## Volume per atom of HfTiSi4 (F222) as a function of biaxial strain in the (001) plane

Target: a volume per atom of 14.55 Å³ (within 0.06 Å³) for HfTiSi4 (F222). The biaxial strain in the (001) plane is varied and each setting is calculated with r2SCAN in VASP. Calculations are available only at -2.4, -1.2, 0, +1.2 and +2.4 %.

First run: 0 %, giving 15.04 Å³.

The last result is too high. As stretching a crystal usually gives it more volume, the next candidate is -1.2 %, whose run gives 14.73 Å³.

By linear estimate from the last two runs, the target lies near -1.9 %. The run at -2.4 %, the closest setting available, gives 14.42 Å³.

Neither -2.4 % nor -1.2 %, two neighbouring settings, gives a result within the tolerance, although the target of 14.55 Å³ lies between them. Setting -2.4 % is closer, with 14.42 Å³. The target would be reached at about -1.9 % on a straight line between the two.